Which of 13 crystals of space group P1 has a band gap of 1.4 eV, within 0.1 eV? The band gap is calculated for one candidate at a time with LDA in GPAW 26.7.0. Before these calculations, the crystal structures had been relaxed with PBE.

The following table lists the candidates with their mean atomic mass, which is known beforehand.

| candidate | mean atomic mass (u) |
|---|---|
| SiGeTeS3 | 54 |
| HfSi2SnO8 | 40 |
| Ga4Te5S | 95 |
| Pb4TeS3 | 132 |
| Al3Ga3AsP5 | 43 |
| AlGaIn2As2P2 | 67 |
| TlAgTeS | 118 |
| TiSi2GeN4O2 | 26 |
| Ga2TeS2 | 66 |
| Al4Sb2AsP | 57 |
| AlGa2In3N6 | 50 |
| AlGa3Sb2As2 | 79 |
| Co2Ni2SiGe3 | 60 |

In earlier results for crystals of space group P1, those with a higher mean atomic mass mostly had a smaller band gap. This trend is used to decide which candidate to try next. The first run is for Co2Ni2SiGe3 and gives 0.0 eV. The result lies below the target, which points to a lower mean atomic mass. The next candidate is TiSi2GeN4O2, with 26 u, and it gives 2.5 eV. The straight line through the two latest results reaches the target at a mean atomic mass near 41 u, so HfSi2SnO8, at 40 u the nearest remaining choice, is calculated next. It gives 3.2 eV. This runs against the rule of thumb: the result for HfSi2SnO8 lies further from the target. The mean atomic mass is therefore not the only thing that matters, and the search proceeds. Since the value is too high, the next crystal should have a higher mean atomic mass. The choice is Al4Sb2AsP, at 57 u, and it yields 0.7 eV. The value is too low, so the search turns to a lower mean atomic mass: Al3Ga3AsP5, at 43 u, gives 1.4 eV. With this the search is complete. This crystal meets the target of 1.4 eV within the tolerance.